## Screening films with (11-20) faces that contain antimony for a given ionisation energy

Among 10 films with (11-20) faces that contain antimony, one is sought whose ionisation energy equals 4.25 eV to within 0.03 eV. Calculations with PBEsol in the unnamed code are made for a single candidate at a time.

The candidates and their band gap, as obtained in earlier calculations, are tabulated below.

| candidate | crystal structure | film | band gap (eV) |
|---|---|---|---|
| In5Sb2AsP2(11-20) | R3m | 8.7 Å | 0.9 |
| InCdSbS(11-20) | R3m | 4.4 Å | 1.9 |
| HfTiCo2Sb2(11-20) | R3m | 8.4 Å | 0.2 |
| GaIn2Sb3(11-20) | P3m1 | 9.0 Å | 0.6 |
| GaInSb2(11-20) | R3m | 11.2 Å | 0.5 |
| GaHgSbTe(11-20) | R3m | 6.6 Å | 0.3 |
| Ga3In2Sb5(11-20) | R3m | 8.9 Å | 0.6 |
| Al2Ga2InSb5(11-20) | R3m | 8.8 Å | 0.6 |
| Al5SbAs3P(11-20) | R3m | 4.0 Å | 1.8 |
| AlGa2SbAs2(11-20) | P3m1 | 8.2 Å | 0.8 |

Earlier results for films with (11-20) faces that contain antimony show that those with a larger band gap mostly have a higher ionisation energy, and this guides the choice of candidates. Starting with Ga3In2Sb5(11-20) gives an ionisation energy of 4.57 eV. The result lies above the target. The next choice, HfTiCo2Sb2(11-20), has a smaller band gap of 0.2 eV and gives 4.25 eV. The search stops at HfTiCo2Sb2(11-20), whose value of 4.25 eV meets the target of 4.25 eV. In all, two runs were needed.